Which of 9 crystals that contain germanium comes to a bulk modulus of 145 GPa, within 5 GPa? Calculations with PBEsol in VASP 6.6.1, made one candidate at a time, answer this.

Earlier calculations provide the following values of the volume per atom for the candidates.

```json
[
  {"candidate": "ZnGeO3 (R-3c)", "volume per atom (Å³)": 11.0},
  {"candidate": "LiGeBS4 (I-4)", "volume per atom (Å³)": 18.7},
  {"candidate": "YTaGe2O8 (I-4)", "volume per atom (Å³)": 10.5},
  {"candidate": "Ni2SiGe (Pmm2)", "volume per atom (Å³)": 12.1},
  {"candidate": "Ge3N4 (P6_3/m)", "volume per atom (Å³)": 12.4},
  {"candidate": "Hf4SiGe3S4 (I-42m)", "volume per atom (Å³)": 16.7},
  {"candidate": "MgGeO3 (Cm)", "volume per atom (Å³)": 10.8},
  {"candidate": "GeSn (rock salt)", "volume per atom (Å³)": 23.2},
  {"candidate": "ZrHfGe2O8 (P-4m2)", "volume per atom (Å³)": 12.3}
]
```

In earlier results for crystals that contain germanium, those with a larger volume per atom mostly had a lower bulk modulus. I relied on this when choosing the next candidate.

A first calculation for GeSn gave 66 GPa. The value was too low. Hf4SiGe3S4 has a smaller volume per atom (16.7 Å³) and gave 142 GPa. That places the crystal within the tolerance, and the search among the candidates ended there.